The task is to find the biaxial strain in the (110) plane at which GaAlAs2 (P-4m2) has a volume per atom of 23.00 Å³, to within 0.04 Å³. The calculations use rev-vdW-DF2 in VASP 6.6.1. The calculations can be set up for the following settings and no others: -1.2, 0, +1.2 and +2.4 %.

The first run, at 0 %, gives 23.31 Å³.

It is known that stretching a crystal usually gives it more volume. The value so far is too high, so the next run uses -1.2 %, with a result of 23.01 Å³. With 23.01 Å³ at -1.2 %, the target of 23.00 Å³ is met after two runs.